Which of 10 crystals that contain silicon has a maximum zone-centre phonon frequency without LO shift of 821.73 cm⁻¹, within 20.00 cm⁻¹? To answer this, the maximum zone-centre phonon frequency without LO shift is computed for each candidate in turn, with MACE-MPA-0 in MACE. The table below lists the volume per atom of each candidate as obtained in earlier calculations.

```
candidate,structure,volume per atom (Å³)
SiN2O7,P6_3/m,10.191
TiNbMoSi6,P2,14.081
Ti2Si3Sn2C3,R3m,15.628
Zr2HfSiO8,I-4m2,12.574
Co3PdSi4,R3,11.531
Pd8SiGe3,P-6m2,15.176
Ti3Co3Si2Ge,P-62m,13.279
TaSiAs,P4/nmm,16.205
WSiGe,Fdd2,14.197
WSi2,Fddd,13.426
```

In selecting candidates, use was made of the observation that crystals that contain silicon with a larger volume per atom mostly have a lower maximum zone-centre phonon frequency without LO shift, according to earlier results.

1. The search begins with SiN2O7, which gives 933.24 cm⁻¹.
2. Since the result is too high, Zr2HfSiO8 is chosen next for its larger volume per atom of 12.574 Å³. Its calculated value is 904.70 cm⁻¹.
3. The result lies above the target, so WSi2, whose volume per atom is larger at 13.426 Å³, is calculated next. It yields 394.31 cm⁻¹.
4. A linear estimate based on the two most recent results suggests a volume per atom near 12.713 Å³. Calculated next is Ti3Co3Si2Ge, the nearest remaining at 13.279 Å³, giving 408.66 cm⁻¹.

Within the set of candidates, the search produced no match. According to the results and the rule governing the search, a volume per atom between 12.574 Å³ and 13.279 Å³ would be required. No untried candidate has a value in this interval. The result closest to it was 904.70 cm⁻¹, for Zr2HfSiO8.